Which of 12 crystals of three elements has a formation energy of −2.19 eV/atom, to within 0.09 eV/atom? To answer this, the formation energy is calculated candidate by candidate with PBEsol, using VASP.

The candidates are listed below together with their mean atomic mass, which is known beforehand.

| candidate | structure | mean atomic mass (u) |
|---|---|---|
| Ti2RuMo2 | I4/mmm | 77.74 |
| YInN2 | R-3m | 57.94 |
| ScTiO3 | cubic perovskite | 28.16 |
| Mg3PbS4 | R3m | 51.04 |
| Si3PbO8 | Immm | 34.95 |
| ZrTiSi | Cmcm | 55.73 |
| Ga2PtRh | P4/mmm | 109.36 |
| TiInP2 | P4/mmm | 56.16 |
| Mg3BeO4 | P3m1 | 18.24 |
| LiSbSe2 | Cm | 71.66 |
| Hg3TeS2 | P3m1 | 132.25 |
| Zn2PI | R3m | 72.16 |

In earlier results for crystals of three elements, those with a higher mean atomic mass have mostly shown a higher formation energy too, and the selection of candidates relies on this.

We begin with Mg3BeO4, and the calculation gives −2.62 eV/atom.

Since the result lies below the target, we turn to a crystal with a higher mean atomic mass, namely Si3PbO8 at 34.95 u. It gives −2.14 eV/atom.

The crystal therefore matches the target within the tolerance and is the one the search was looking for.